Among 11 crystals that contain nickel, the task is to identify a crystal whose density equals 13.86 g/cm³ within 0.30 g/cm³. Each candidate in turn is calculated with CHGNet 0.3.0 in the chgnet package. The mean atomic mass of every candidate is already known and is listed in the following table.

| candidate | mean atomic mass (u) |
|---|---|
| MnFe3Ni4 (P2/m) | 57.2 |
| NiPt3 (Cu3Au type) | 161.0 |
| Ni2SiGe (P2_1/m) | 54.5 |
| Ni2Cu2Ru (C2/m) | 69.1 |
| CoNiPt (Imm2) | 104.2 |
| La2NiSnO6 (P2_1/c) | 55.1 |
| ZnNi2O4 (spinel) | 35.3 |
| Ti5NiSi2B (Amm2) | 40.6 |
| LaNi2B2C (I4/mmm) | 48.3 |
| Zr2Ni (I4/mcm) | 80.4 |
| CoNiIrSi6 (Imm2) | 53.2 |

The choice was guided by a trend seen in earlier results for crystals that contain nickel, namely that a higher mean atomic mass mostly comes with a higher density. For La2NiSnO6, the first candidate, the density is 6.88 g/cm³. This is too low, so a crystal with a higher mean atomic mass is tried next: CoNiPt, whose mean atomic mass is 104.2 u. It gives 13.74 g/cm³. Since this lies within the tolerance, the crystal in question is the one sought, and the search stops after two runs.